Which of 9 crystals that contain hafnium has a formation energy of −1.1006 eV/atom, within 0.0400 eV/atom? Formation energy is calculated one candidate at a time with PET-OMat-S in UPET 0.3.1. The table gives the mean nearest-neighbour distance of each candidate, taken from earlier calculations.

```
candidate              mean nearest-neighbour distance (Å)
HfNbSiGe (Pmmm)                                      2.657
HfRuMoN3 (I4mm)                                      2.092
Hf3TiN2 (Cc)                                         2.176
ZrHfNb2N4 (Pmm2)                                     2.246
HfNiPb (half-Heusler)                                2.686
Hf3Nb3Al6C10 (P-3m1)                                 2.112
NaLi2HfCuSe4 (P-42m)                                 2.586
Hf3Si3N8 (R-3m)                                      1.901
ZrHfAl6 (I4mm)                                       2.835
```

For crystals that contain hafnium, earlier results link a larger mean nearest-neighbour distance mostly to a higher formation energy, which guides the next choice.

Run 1 is ZrHfAl6, with formation energy at −0.4281 eV/atom. This is too high, so a crystal with a smaller mean nearest-neighbour distance is taken next: ZrHfNb2N4, whose mean nearest-neighbour distance is 2.246 Å. It gives −1.4105 eV/atom. The result is too low, so NaLi2HfCuSe4 follows, its mean nearest-neighbour distance larger at 2.586 Å. Result −1.0651 eV/atom. This crystal meets the target of −1.1006 eV/atom within tolerance. Search ends.